# Si (Ia-3): volume per atom controlled by biaxial strain in the (001) plane

For Si (Ia-3), the biaxial strain in the (001) plane is sought at which the volume per atom equals 17.89 Å³ within 0.03 Å³. All runs use HSE06 in VASP. Calculations are available only at the following settings: -2.4, -1.6, -0.8 and 0 %.

The search begins at 0 %, with a result of 18.10 Å³.

At this point the value is too high. From physics, stretching a crystal usually gives it more volume, so −0.8 % comes next, with a result of 17.88 Å³.

With that, the result lies within the tolerance, and the search stops after two runs.